Finding the biaxial strain in the (0001) plane that gives NbW3Te4S4 (P3m1) the wanted volume per atom

We want to find the biaxial strain in the (0001) plane at which NbW3Te4S4 (P3m1) has a volume per atom of 20.404 Å³, within 0.060 Å³. The runs are done with PBE+D3(BJ) in VASP 6.6.1. Keep in mind that calculations are available only at -1.2, 0, +1.2 and +2.4 %, so the answer has to be one of these settings.

The calculation at +1.2 % comes out at 21.173 Å³. So far the result is too high. Recall that stretching a crystal usually gives it more volume. Following that, we try 0 % next and obtain 20.767 Å³. A straight line through the last two runs reaches the target at about -1.1 %. The nearest available setting is -1.2 %, which gives 20.375 Å³. The answer is -1.2 %: the result there, 20.375 Å³, meets the target. In total, three runs were needed.